Dependence of the volume per atom of Al2GaP3 (P3m1) on strain along [0001] under uniaxial stress

At which strain along [0001] under uniaxial stress does the volume per atom of Al2GaP3 (P3m1) equal 20.48 Å³, within 0.02 Å³? PBEsol calculations in VASP are used to answer this. Runs are available at 0, +1, +2 and +3 % and at no intermediate or further settings.

A first run at 0 % results in 20.35 Å³. The result so far is too low. Since stretching a crystal usually gives it more volume, the next run used +2 %, which gave 20.59 Å³. A straight line through the last two runs reaches the target at about +1.1 %. The nearest available setting is +1 %, which gives 20.47 Å³. This is within the tolerance, so the search ends after three runs.